**Identifying a crystal with a required effective hole mass among crystals of two elements**

We sought, among 13 crystals of two elements, a crystal with an effective hole mass of 2.36 mₑ, within 0.05 mₑ. The effective hole mass was calculated for one candidate at a time with PBE+D3(BJ) in VASP.

Each candidate's minimum direct gap is already known from earlier calculations, and the values are tabulated as follows.

| candidate | minimum direct gap (eV) |
|---|---|
| WS2 (R3m) | 1.929 |
| CdI2 (P6_3mc) | 2.301 |
| BiBr3 (P-31m) | 2.592 |
| SeF4 (P2_12_12_1) | 4.125 |
| P2S3 (Pnma) | 0.848 |
| AuBr (I4_1/amd) | 1.753 |
| SnO2 (P6_3mc) | 1.640 |
| SeO2 (Pmc2_1) | 3.677 |
| WO2 (P6_3/mmc) | 1.532 |
| ZrS2 (CdI2 type) | 1.417 |
| P2S3 (P-1) | 1.916 |
| Sc2Se3 (R-3m) | 1.716 |
| GaAs (zinc blende) | 0.415 |

For crystals of two elements, earlier calculations indicate that the effective hole mass is mostly larger where the minimum direct gap is larger. This relation informed the order in which candidates were examined.

The first candidate is P2S3 (Pnma), for which the effective hole mass comes out at 0.59 mₑ.

As the result falls short of the target, we turned to SeO2, whose minimum direct gap is larger (3.677 eV). The calculated value is 2.34 mₑ.

The target of 2.36 mₑ is met by SeO2, at 2.34 mₑ, after two runs in total.